### Exercise: setting the density of Ba3ZrTi2O9 (Cmm2) by changing the pressure

Here the task is to tune the pressure until the density of Ba3ZrTi2O9 (Cmm2) is 6.13 g/cm³, within 0.02 g/cm³. The runs are done with PW91 in SIESTA. The settings you can choose from are 0, 2.5, 5, 7.5 and 10 GPa, and nothing in between can be run.

Starting at 5 GPa, we obtain 6.10 g/cm³. So far the value is too low. Since pressure raises the density, the next run uses 10 GPa, which gives 6.28 g/cm³. One of the runs at 5 GPa and 10 GPa is above the target and the other below, so we go to 7.5 GPa in between. The result is 6.19 g/cm³. Between 5 GPa and 7.5 GPa there is no other setting to try, and the target of 6.13 g/cm³ falls between their results. Neither result is within the tolerance. We report 5 GPa as the closest, with 6.10 g/cm³, and note that a straight line between the two results crosses 6.13 g/cm³ at about 5.8 GPa.